Objective: identify which of 13 crystals of space group Pnma has a linear thermal expansion coefficient at 300 K of 15.5 ×10⁻⁶/K, within 0.6 ×10⁻⁶/K. The linear thermal expansion coefficient at 300 K is calculated for one candidate at a time with PBEsol in Quantum ESPRESSO. For each candidate, the bulk modulus from earlier calculations is as follows.

| candidate | bulk modulus (GPa) |
|---|---|
| Ba2Si | 25.66 |
| CaF2 | 78.17 |
| BaH2 | 32.25 |
| PtSi | 197.79 |
| TlAgTe | 46.37 |
| CaH2 | 50.04 |
| TiSi | 156.25 |
| Ca2Si | 38.23 |
| TlAgSe | 54.01 |
| LaGe | 70.68 |
| SrH2 | 40.64 |
| ZrPtSi | 200.78 |
| LaSi | 73.96 |

Selection rule, valid for crystals of space group Pnma: a higher bulk modulus mostly indicates a smaller linear thermal expansion coefficient at 300 K, according to earlier results. Candidate 1: PtSi. Calculated linear thermal expansion coefficient at 300 K: 8.5 ×10⁻⁶/K. Below target. Selecting a lower bulk modulus: TiSi, bulk modulus 156.25 GPa, result 7.7 ×10⁻⁶/K. Contrary to the guiding assumption, TiSi gives a value further from the target. Bulk modulus alone does not account for the result. Further candidates are calculated. Since the value falls short of the target, the search moves to a lower bulk modulus. LaGe, at 70.68 GPa, gives 10.7 ×10⁻⁶/K. To raise the result, BaH2 is chosen, whose bulk modulus is lower (32.25 GPa). Its value is 13.1 ×10⁻⁶/K. Since the value falls short of the target, the search moves to a lower bulk modulus. Ba2Si, at 25.66 GPa, gives 15.7 ×10⁻⁶/K. This crystal meets the criterion, which concludes the search.